Here the aim was a band gap of 0.365 eV, within 0.070 eV, among 11 crystals of space group Cm. Each candidate was calculated in turn at the PBE level in CP2K.

The table below lists the known mean atomic mass of each candidate.

```
candidate,mean atomic mass (u)
Al2Ga2Sb3As,79
Al2GaB3As6,50
Cd3HgTe3Se,125
ZrSi3Ge4,58
HfTiV2Si8,46
MgZnGe2O6,33
NbAsBr,83
AlGaIn4N6,53
Y3ScGaInN6,48
Ni8Si7Ge,46
Y2VInO7,41
```

Among crystals of space group Cm, a higher mean atomic mass has mostly gone with a smaller band gap in earlier results. The search was guided by this relation.

The first candidate, Cd3HgTe3Se, gives a band gap of 0.000 eV. With the value below the target, we turned to NbAsBr, whose mean atomic mass is lower at 83 u, giving 0.000 eV. The result falls short of the target. Moving to a lower mean atomic mass, we calculated ZrSi3Ge4 (58 u) and obtained 0.000 eV. Being too low, the value calls for a lower mean atomic mass. For Y3ScGaInN6, with 48 u, the result is 0.959 eV. From the last two results, a straight line meets the target at a mean atomic mass of roughly 54 u. Among those left, AlGaIn4N6 is nearest with 53 u, and its result is 0.316 eV. Accordingly, this is the crystal being sought, found after five runs.